At which shear strain between [11-20] and [0001] does the mean nearest-neighbour distance of AlSb (wurtzite) come to 2.6595 Å, to within 0.0005 Å? This is answered here by SCAN calculations using VASP 6.6.1. No settings other than 0, +1.5, +3 and +4.5 % are available for runs.

The search is begun at 0 %, where 2.6697 Å is found. The first run was made at an extreme of the available settings, and the value obtained was too high. Only the settings on one side therefore remain, and +3 % is taken next. It gives 2.6628 Å. The last two runs, joined by a straight line, put the target at roughly +4.4 %. The run is made at +4.5 %, the nearest available setting, and gives 2.6597 Å. The result agrees with the target, 2.6595 Å, to within the tolerance. The search is therefore stopped.

In the table below, each run is given in the order in which it was performed.

\begin{tabular}{lr}
\hline
strain (\%) & mean nearest-neighbour distance (Å) \\
\hline
0 & 2.6697 \\
3 & 2.6628 \\
4.5 & 2.6597 \\
\hline
\end{tabular}